# Searching for a wanted band gap across crystals that contain indium

Here we search among 14 crystals that contain indium for a band gap of 1.653 eV. A result within 0.070 eV counts as a match. We calculate the candidates one after another with SCAN in GPAW 26.7.0. The crystal structures used here were relaxed beforehand with a different method, PBE. We already know the mean atomic mass of every candidate. It is shown in the table below.

\begin{tabular}{lrr}
\hline
candidate & structure & mean atomic mass (u) \\
\hline
AlGaIn2Sb4 & P-42m & 102 \\
Al2GaInN4 & Pm & 37 \\
In3CoCu & P3m1 & 93 \\
GaIn3Se6 & R3 & 89 \\
GaInN2 & R-3m & 53 \\
Ga2InAs2P & P3m1 & 73 \\
InCu6Bi & Pmm2 & 88 \\
GaInAsP & P3m1 & 73 \\
In6GeS & P-6m2 & 99 \\
ZnIn4HgS8 & F-43m & 70 \\
InN & wurtzite & 64 \\
In2CdSe4 & spinel & 94 \\
InP & R-3m & 73 \\
Al5GaInAs6P & Cm & 57 \\
\hline
\end{tabular}

Earlier calculations on crystals that contain indium show a trend that guides our choice: crystals of this kind with a higher mean atomic mass mostly have a smaller band gap. First we take InP, for which the band gap is 0.714 eV. Too low. So the next pick has a lower mean atomic mass. GaInN2, with 53 u, gives 0.744 eV. Since the value is too low, a crystal with a lower mean atomic mass is chosen next. This is Al2GaInN4, with 37 u, and it gives 1.980 eV. The search has now run its course without finding the crystal it was looking for. Based on the results and the rule we followed, the mean atomic mass of that crystal should lie between 37 u and 53 u. The remaining candidates all lie outside this range. For reference, the closest result was that of Al2GaInN4, at 1.980 eV.